Using VASP 6.6.1 with PBE, we search for the share of Hf replaced by Zr at which the band gap of Y2Hf2O7 (Fd-3m) equals 3.174 eV, allowing 0.020 eV. Runs can be performed at 0, 25, 50, 75 and 100 %, but not at any intermediate setting.

Our first run is at 75 % and gives 2.966 eV. The result falls short of the target, and with one point the direction is unclear. At 50 % we obtain 3.064 eV. A straight line through the last two runs reaches the target at about 22 %. The nearest available setting, 25 %, gives 3.185 eV. This lies within the tolerance, which completes the search.

All the runs described above appear in the following table, in the order in which they were made.

\begin{tabular}{lr}
\hline
share replaced (\%) & band gap (eV) \\
\hline
75 & 2.966 \\
50 & 3.064 \\
25 & 3.185 \\
\hline
\end{tabular}